Problem: find the biaxial strain in its plane for which the minimum direct gap of SnSeS (single layer) is 1.208 eV, within 0.006 eV. Method: calculations with PBE, carried out in GPAW 26.7.0. Before these calculations, the structures had been relaxed with PBEsol. The available settings are 0, +1, +2 and +3 %, and no other values can be run.

Starting at 0 %, we obtain 1.074 eV. Next comes +2 %, which gives 1.166 eV. It is chosen because the first run, made at the extreme setting, gave a value that was too low, so only settings on the opposite side are left to try. The linear estimate from the last two runs is about +2.9 %. The closest setting we can use is +3 %, and there the result is 1.204 eV. Since this value lies within the tolerance, no further run is needed.